Which of the crystals that contain germanium has the wanted minimum direct gap

This search looks among 9 crystals that contain germanium for one with a minimum direct gap of 5.702 eV, within 0.200 eV. Candidates are calculated one by one with HSEsol in VASP 6.6.1. Relaxation of the structures was done earlier, with PBEsol.

The candidates and their known mean atomic masses are listed below.

```json
[
  {"candidate": "TiGeO4", "structure": "Pmn2_1", "mean atomic mass (u)": 31},
  {"candidate": "CsGeI3", "structure": "R3m", "mean atomic mass (u)": 117},
  {"candidate": "TiGeO3", "structure": "P4mm", "mean atomic mass (u)": 34},
  {"candidate": "Ru4Si3Ge", "structure": "R3", "mean atomic mass (u)": 70},
  {"candidate": "Si3Ge4Sn", "structure": "Pmm2", "mean atomic mass (u)": 62},
  {"candidate": "SiGeN2O", "structure": "Cm", "mean atomic mass (u)": 29},
  {"candidate": "Si5Ge3", "structure": "P-43m", "mean atomic mass (u)": 45},
  {"candidate": "Hf3GeO8", "structure": "R-3", "mean atomic mass (u)": 61},
  {"candidate": "SiGe", "structure": "Pm", "mean atomic mass (u)": 50}
]
```

Earlier results for crystals that contain germanium show a trend. Those with a higher mean atomic mass mostly have a smaller minimum direct gap. We use this to guide the choice.

TiGeO4 is the first candidate. It gives 3.252 eV.

The value falls short of the target. SiGeN2O, whose mean atomic mass is lower at 29 u, is calculated next. It gives 5.515 eV.

The value fits the target within the tolerance. The search ends after two runs.